Target: a density of states near the Fermi level of 0.86 states/eV per atom for Fe2Ni (I4/mmm), within 0.01 states/eV per atom. To get there, the thickness of a film with (001) faces is changed and each run is calculated in VASP 6.6.1 with PBE. Calculations are limited to 5.6, 11.1, 16.7 and 22.2 Å.

Run 1, at 16.7 Å, yields 0.89 states/eV per atom. The value is above the target. To learn the direction, 22.2 Å is tried next and gives 0.87 states/eV per atom. That is within the tolerance of the target, so the search stops here.